Screening crystals that contain magnesium by minimum direct gap

Which of these 11 crystals that contain magnesium has a minimum direct gap of 3.893 eV, give or take 0.100 eV? We work through them one by one with HSE06 runs in VASP 6.6.1. For a start, here is the mean nearest-neighbour distance of each candidate from earlier calculations.

| candidate | structure | mean nearest-neighbour distance (Å) |
|---|---|---|
| MgCd2S3 | Immm | 2.66 |
| Mg2TiGeO6 | C2/m | 1.94 |
| MgSe | R3m | 2.57 |
| MgAlNO | Pmc2_1 | 1.88 |
| MgS | P6_3mc | 2.45 |
| MgS | wurtzite | 2.45 |
| MgZrAlIr | F-43m | 2.77 |
| MgZnS2 | Pmc2_1 | 2.37 |
| MgCuAgSiSe4 | I-4 | 2.39 |
| Mg4ZnHgAs4 | P3m1 | 2.67 |
| MgSe | zinc blende | 2.57 |

Earlier results for crystals that contain magnesium show that those with a larger mean nearest-neighbour distance mostly have a smaller minimum direct gap, which helps pick the next candidate.

First candidate: MgCd2S3, with a minimum direct gap of 1.700 eV. Below target. Next is MgZnS2, with a smaller mean nearest-neighbour distance (2.37 Å). Result: 3.861 eV. MgZnS2 meets the target with 3.861 eV, after two runs.